The search looks among 9 crystals of space group I4/mmm that contain oxygen for one with an elastic constant C33 of 206 GPa, within 6 GPa. Candidates are calculated one by one with PBEsol in VASP 6.6.1. For each candidate, the formation energy is known from earlier calculations:

| candidate | formation energy (eV/atom) |
|---|---|
| Ca4P2O | −1.7300 |
| Sr2Mg3As2O2 | −1.7308 |
| CsO2 | −0.8759 |
| Sr2TiO4 | −3.1838 |
| Mg3Pb2As2O2 | −0.9796 |
| KCuO | −1.0012 |
| Ba4As2O | −1.5008 |
| Rb2Li2Br2O | −1.5776 |
| CsAuO | −0.8717 |

Earlier data on crystals of space group I4/mmm that contain oxygen show that the elastic constant C33 is mostly lower where the formation energy is higher. This holds for crystals of space group I4/mmm that contain oxygen and directs the search.

A first calculation for CsO2 yields 69 GPa. With the value too low, the next candidate is Sr2TiO4, with a lower formation energy (−3.1838 eV/atom). It yields 250 GPa. This is too high, so a crystal with a higher formation energy is next: Sr2Mg3As2O2, at −1.7308 eV/atom. It gives 97 GPa. Expected range for the formation energy: −3.1838 eV/atom to −1.7308 eV/atom, from the results so far and the search rule. Target: 206 GPa. No untried candidate falls inside this range. Nearest computed value: 250 GPa, for Sr2TiO4.